Among 15 crystals of three elements, I looked for one with a minimum direct gap of 3.574 eV, give or take 0.200 eV. Each candidate was calculated separately with r2SCAN+D3(BJ) in VASP.

Here are the candidates with their known mean atomic mass:

```
candidate  structure  mean atomic mass (u)
Al4Sb3P        P-43m                  63.0
Hg2TeO3         Pma2                  96.1
Sn4Se7S           Pm                  88.3
ZrGeTe4       Cmc2_1                 112.4
MgSiN2        Pna2_1                  20.1
Nb2Sn3S10       C2/m                  57.5
AgGaS2           R3m                  60.4
AlAuSe2        I-42d                  95.5
BiTeI         P6_3mc                 154.5
WTeSe         P6_3mc                 130.1
ZnAl2O4       spinel                  26.2
NbCl3O       P-42_1m                  43.1
WMo3S8            Cm                  60.7
MgSnO3          P4mm                  38.2
CdAl2O4       spinel                  32.9
```

Among crystals of three elements, the earlier data show mean atomic mass and minimum direct gap mostly moving in opposite directions: a higher mean atomic mass usually means a smaller minimum direct gap. The choice of candidates follows that.

The first calculation is for NbCl3O. It gives 3.242 eV.

Too low. Moving to a lower mean atomic mass, the next candidate is CdAl2O4 (32.9 u), which gives 3.457 eV.

This crystal fits 3.574 eV, which means the search is over after two runs.